# Finding the share of Ga replaced by In that gives GaN (wurtzite) a chosen volume per atom

Using the unnamed code with r2SCAN, we search for the share of Ga replaced by In giving GaN (wurtzite) a volume per atom of 11.297 Å³, within 0.200 Å³. We can run at 0, 12.5, 50, 75 and 100 % only.

First, at 12.5 %: 11.854 Å³. That is too high, and one run does not show which way to go, so a second run follows at 50 %. It gives 13.344 Å³. Since the value moved away, we try 0 % instead, which yields 11.371 Å³. Since this falls within the tolerance, no further run is needed.